Using the biaxial strain in the (001) plane to bring the density of GaSb (zinc blende) to a wanted value

The task in this exercise is to find the biaxial strain in the (001) plane that brings the density of GaSb (zinc blende) to 5.487 g/cm³, to within 0.010 g/cm³, using SevenNet-l3i5 as implemented in SevenNet. Calculations are available only at the following settings: -2, -1, 0, +1 and +2 %.

Starting at 0 %, the calculation yields 5.423 g/cm³. Physics tells us that stretching a crystal usually lowers its density. With the current value too low, the search moves to −2 %, which gives 5.554 g/cm³. Fitting a straight line to the last two results puts the target at roughly −1.0 %. Running at −1 %, the nearest setting, gives 5.489 g/cm³. This is within the tolerance, so the search ends.

All of the runs discussed in the steps above are summarised in the table that follows, in the order they were made.

```
strain (%)  density (g/cm³)
0                     5.423
−2                    5.554
−1                    5.489
```